Calculations with PET-OMat-S in UPET were made, one candidate at a time, to find which of 12 crystals that contain copper had a formation energy of -0.1098 eV/atom within 0.0200 eV/atom.

The table below lists the volume per atom of each candidate, taken from earlier calculations.

```
candidate,structure,volume per atom (Å³)
CuAgPtSn,F-43m,16.8
GaCuHg2Se3S,Cm,25.5
CdCuAgSiTe4,I-4,30.5
Cu3Ag,Cu3Au type,13.3
In2CuAgS4,I-4,23.4
NiCu4Ag2,I4mm,13.3
Cu3Pt2,R-3m,13.6
AlNi2Cu3,Pm,11.9
BaGaCuP2,I-4m2,20.8
In2Cu2AgAu,P-6m2,18.0
Ni2CuIr,Pmmm,12.1
In2Ni3Cu,P-6m2,14.3
```

The candidates were ordered using earlier results for crystals that contain copper: in those, a larger volume per atom mostly meant a lower formation energy.

1. The first candidate was NiCu4Ag2, with a formation energy of 0.0572 eV/atom.
2. Too high, so the search moved to a larger volume per atom, choosing CuAgPtSn at 16.8 Å³. It gave -0.1209 eV/atom.

Its result matched -0.1098 eV/atom within the tolerance, which made it the crystal looked for.